Which of 10 crystals that contain calcium has an effective hole mass of 1.23 mₑ, within 0.08 mₑ? The effective hole mass is calculated with PBE in GPAW 26.7.0, one candidate at a time. The table gives the minimum direct gap of every candidate from earlier calculations.

| candidate | structure | minimum direct gap (eV) |
|---|---|---|
| BaCaZr2O6 | Fm-3m | 3.230 |
| Ca5As3H | P6_3/mcm | 0.569 |
| CaPbF4 | R-3m | 4.906 |
| RbCa4AsO3 | P-6m2 | 1.733 |
| CaZn3O4 | Amm2 | 1.245 |
| CaS | rock salt | 3.210 |
| Sr3CaPtO6 | R-3c | 2.301 |
| Ca3Te2Se | P-6m2 | 2.540 |
| Ca2Mg4Bi3As | Cm | 0.494 |
| CaMgHN | I-4m2 | 1.858 |

Within crystals that contain calcium, earlier results show minimum direct gap and effective hole mass mostly rising together, a larger minimum direct gap with a larger effective hole mass. This guides the search.

Starting with CaS gives an effective hole mass of 0.51 mₑ.

The result lies below the target, so BaCaZr2O6 is tried next, as its minimum direct gap is larger (3.230 eV). It gives 1.28 mₑ.

This meets the target within the tolerance, so the search ends here with this crystal.